This report covers a search among 13 crystals with the rock-salt structure for a maximum zone-centre phonon frequency without LO shift of 100 cm⁻¹ within 9 cm⁻¹. Each candidate is calculated separately with PBE in GPAW 26.7.0.

Earlier calculations give the following values of bulk modulus for the candidates.

| candidate | bulk modulus (GPa) |
|---|---|
| VC | 304 |
| ScS | 101 |
| ScP | 98 |
| LaSb | 53 |
| LuSe | 83 |
| InS | 58 |
| BaO | 69 |
| CdTe | 47 |
| ScBi | 59 |
| LuS | 103 |
| YSb | 61 |
| ScSb | 67 |
| LaBi | 48 |

Guiding rule, from earlier results for crystals with the rock-salt structure: the bulk modulus and the maximum zone-centre phonon frequency without LO shift mostly rise together, so a higher bulk modulus points to a higher maximum zone-centre phonon frequency without LO shift.

Starting with InS, the calculated maximum zone-centre phonon frequency without LO shift is 113 cm⁻¹. Since the result is above target, LaSb is chosen for its lower bulk modulus of 53 GPa. It gives 118 cm⁻¹. The value for LaSb went the wrong way, which shows that bulk modulus is not all that counts. The search proceeds. Since the result is above target, CdTe is chosen for its lower bulk modulus of 47 GPa. It gives 68 cm⁻¹. Too low. Moving to a higher bulk modulus, LaBi (48 GPa) is calculated and yields 102 cm⁻¹. This is the crystal that was looked for, and the search ends.